This entry determines the biaxial strain in the (001) plane at which SnO2 (rutile) attains a mean nearest-neighbour distance of 2.0293 Å, within a tolerance of 0.0040 Å. The calculations use r2SCAN+D3(BJ) and were run in VASP 6.6.1. Only the settings -4.5, -3, -1.5 and 0 % are accessible to calculation.

The search begins at 0 %, where the value obtained is 2.0553 Å. At this stage the result is too high. It is known that stretching a crystal usually moves its atoms apart, and the search therefore moves to -3 %, where the value is 2.0006 Å. A linear estimate from the last two results places the target near -1.4 %. The run is therefore made at -1.5 %, the closest setting available, and yields 2.0269 Å. The deviation from the target is within the tolerance, and the search ends here.